This section determines, by LDA calculations in CP2K, the biaxial strain in the (0001) plane that brings the maximum zone-centre phonon frequency without LO shift of ZnCdTe2 (P3m1) to 184.6 cm⁻¹ within 0.5 cm⁻¹. Calculations are available only at the following settings: -3, -1.5, 0, +1.5 and +3 %.

The search begins at +1.5 %, where the value obtained is 180.9 cm⁻¹.

Since the result lies below the target and one run fixes no direction, a further run is made at 0 %. It yields 182.0 cm⁻¹.

A straight line through the last two runs reaches the target at about −3.5 %. The nearest available setting is −3 %, which gives 189.9 cm⁻¹.

Assuming a straight line through the last two results, the target lies near −1.0 %. The run is made at the closest available setting, −1.5 %, and gives 184.3 cm⁻¹.

With this result the target of 184.6 cm⁻¹ is reached within the tolerance, and the search stops.